**Dependence of the volume per atom of Mg2AgPd (P4/mmm) on biaxial strain in the (110) plane**

Calculations with PET-OMat-S, carried out in UPET, are used to find the biaxial strain in the (110) plane that brings the volume per atom of Mg2AgPd (P4/mmm) to 17.67 Å³, within 0.04 Å³. Of all possible settings, only 0, +1.2, +2.4 and +3.6 % are covered by calculations.

The first run, at +2.4 %, gives 17.90 Å³. The value so far is too high. Since stretching a crystal usually gives it more volume, the next setting is 0 %, on the side this points to. It gives 17.40 Å³.

On a straight line through the previous two results the target falls at about +1.3 %. Running at +1.2 %, the nearest setting, gives 17.65 Å³. That result meets the target of 17.67 Å³ within the tolerance, so no further runs are needed.